### Locating a chosen substitution energy among sulfur-doped crystals

This search looks for a substitution energy of -2.00 eV, within 0.10 eV, among 11 sulfur-doped crystals. Each candidate is calculated in turn with PBE in the unnamed plane-wave code.

Earlier calculations give the distance to the site's neighbours of each candidate, as listed below.

\begin{tabular}{lrrr}
\hline
candidate & crystal structure & defect & mean distance to neighbours (Å) \\
\hline
Nb4AsP3 & Cc & S-doped, cell of 32 atoms & 2.56 \\
MgZnSi2N4 & P2\_1 & S-doped, cell of 32 atoms & 2.22 \\
Al2SbAs & Cm & S-doped, cell of 24 atoms & 2.55 \\
GaIn5N6 & Pmm2 & S-doped, cell of 24 atoms & 2.51 \\
HfGe5N8 & Pm & S-doped, cell of 28 atoms & 2.27 \\
ZrNbN2 & P-6m2 & S-doped, cell of 36 atoms & 2.41 \\
Si6GeC5 & Cm & S-doped, cell of 36 atoms & 2.18 \\
Hf5C3N2 & R-3m & S-doped, cell of 30 atoms & 2.51 \\
AlWMo2N4 & Cm & S-doped, cell of 24 atoms & 2.42 \\
ScInN2 & P4/mmm & S-doped, cell of 32 atoms & 2.51 \\
La4BiSb3 & Pm-3m & S-doped, cell of 32 atoms & 3.17 \\
\hline
\end{tabular}

Among sulfur-doped crystals, those with a larger distance to the site's neighbours mostly have a lower substitution energy, according to earlier results. The search uses this trend. Our first candidate, S-doped AlWMo2N4, yields -1.15 eV. The value lies above the target, so we move to a larger distance to the site's neighbours. S-doped Al2SbAs has 2.55 Å and gives 0.30 eV. S-doped Al2SbAs does not follow the trend. Its result moves away from the target, so the distance to the site's neighbours is not the sole guide. The search goes on. Since the value is above the target, we try S-doped La4BiSb3, with a larger distance to the site's neighbours of 3.17 Å. This gives -2.06 eV. It matches -2.00 eV within the tolerance. The search ends after three runs.